The goal is a density of 2.8 g/cm³ for AlAg2BS4 (I-4), within 0.1 g/cm³. We vary the share of Ag replaced by Na and calculate each setting with PBEsol in VASP. Only 0, 25, 50, 75 and 100 % are available as settings for the runs.

The first run, at 50 %, gives 3.3 g/cm³.

This is too high, and one run does not show which way to go, so we try 75 % next. It gives 2.8 g/cm³.

The result falls within the tolerance, and we stop after two runs.